You wanted to know what share of B replaced by Al brings the longitudinal speed of sound of BN (zinc blende) to 10.8 km/s, give or take 0.3 km/s. I ran PBEsol calculations in VASP 6.6.1 to find out. We can run at 0, 25, 50, 75 and 100 %, but not at anything in between or beyond those.

To begin with I did a run at 0 % and got 16.1 km/s. The first run used a setting at one end of the range, and its result was too high. That leaves only the settings on one side, so I tried 50 % next, which gave 12.2 km/s. A linear estimate from the last two points puts the target at roughly 68 %, so the next run was at 75 %, the closest available setting, giving 11.3 km/s. Drawing a straight line through the last two results gives about 89 % for the target. The closest setting I could use was 100 %, and there the result was 10.6 km/s. That falls within the tolerance, so no further runs were needed.